Goal: find a crystal among 8 crystals of space group C2/m with a band gap of 4.379 eV ± 0.100 eV. Each candidate gets its own mBJ run in VASP. Before these calculations, the structures had been relaxed with r2SCAN.

Known mean atomic mass for all candidates:

```
candidate      mean atomic mass (u)
SrCaZn4P4                      51.3
Hf2Zn2GeO8                     53.0
Pb2SeS                        131.4
Sc3Al2N5                       25.9
MgTiO3                         24.0
Mg3ZnS4                        33.3
La2Sc8AlInN12                  39.5
Al2O3                          20.4
```

The choice leans on earlier results for crystals of space group C2/m, where a higher mean atomic mass has mostly meant a smaller band gap.

The first run is for Sc3Al2N5: 1.452 eV. Too low. Going to a lower mean atomic mass, I picked Al2O3 (20.4 u), which gives 6.609 eV. The result is above the target, so the next candidate should have a higher mean atomic mass. MgTiO3 has 24.0 u and comes out at 4.401 eV. That matches the target of 4.379 eV, and the search is done after three runs.